### ZrTi3Si3Ge (Pm): adjusting biaxial strain in the (001) plane to obtain a required mean nearest-neighbour distance

This brief records a search for the biaxial strain in the (001) plane that brings the mean nearest-neighbour distance of ZrTi3Si3Ge (Pm) to 2.553 Å, to within 0.003 Å, using PBE as implemented in SIESTA 5.4.2. The runs were restricted to -1.6, -0.8, 0, +0.8 and +1.6 %, and no other settings can be evaluated.

At −1.6 %, the initial calculation yields 2.525 Å. At this stage the result is too low. It is known that stretching a crystal usually moves its atoms apart. The search therefore moves to 0 %, where the value is 2.551 Å. This lies within the tolerance, and the search ends here.